Which of the crystals of space group Immm has the wanted formation energy

Which of 13 crystals of space group Immm has a formation energy of −3.174 eV/atom, within 0.100 eV/atom? I calculated the formation energy for one candidate at a time, using r2SCAN in the unnamed plane-wave code.

The candidates and their known mean atomic masses are as follows.

| candidate | mean atomic mass (u) |
|---|---|
| Ba2SrS3 | 76.41 |
| Zr2AlSi2 | 53.12 |
| YAl2N3 | 30.82 |
| NbVIr2O8 | 54.69 |
| Hf3CN2 | 95.92 |
| TiIr2WO8 | 62.01 |
| Y2TaP3O | 66.81 |
| Li9Bi2Sb | 50.18 |
| InNiAu2Sn2 | 134.15 |
| PtRu2 | 132.41 |
| AlRu3 | 82.55 |
| ZnPb2TeSe2 | 127.55 |
| Ti3VO8 | 26.88 |

For crystals of space group Immm, earlier results show a higher formation energy mostly in those with a higher mean atomic mass. The search follows this. For InNiAu2Sn2, the first candidate, the result is −0.026 eV/atom. That is too high, so the next candidate has a lower mean atomic mass: Ti3VO8, at 26.88 u. It gives −3.127 eV/atom. That meets the target of −3.174 eV/atom, and the search stops after two runs.